**Matching a required maximum zone-centre phonon frequency without LO shift within crystals of three elements**

The task is to find, among 10 crystals of three elements, one whose maximum zone-centre phonon frequency without LO shift is 388.69 cm⁻¹ within 10.00 cm⁻¹. The maximum zone-centre phonon frequency without LO shift comes from LDA calculations in SIESTA 5.4.2, run for one candidate at a time.

Here is the bulk modulus of each candidate, taken from earlier calculations:

\begin{tabular}{lrr}
\hline
candidate & structure & bulk modulus (GPa) \\
\hline
BaPb2P2 & P-3m1 & 43.17 \\
Mg2BrCl3 & P3m1 & 26.73 \\
ZrTiS4 & P-3m1 & 46.29 \\
BaNbO3 & cubic perovskite & 202.96 \\
SrAgO2 & P4/mmm & 119.60 \\
Al2PN & R3m & 117.10 \\
TaNbP2 & Imm2 & 221.02 \\
Al2AsP & R3m & 79.77 \\
LiTaO2 & P6\_3/mmc & 180.07 \\
NaBiO3 & R3c & 102.70 \\
\hline
\end{tabular}

Earlier results for crystals of three elements show that those with a higher bulk modulus mostly have a higher maximum zone-centre phonon frequency without LO shift. That guides the choice of the next candidate.

1. I started with NaBiO3 and got a maximum zone-centre phonon frequency without LO shift of 604.03 cm⁻¹.
2. The last result lies above the target. Going to a lower bulk modulus, the choice is Mg2BrCl3 with 26.73 GPa, giving 394.60 cm⁻¹.

That result is within the tolerance of the target, so this is the crystal the search was after.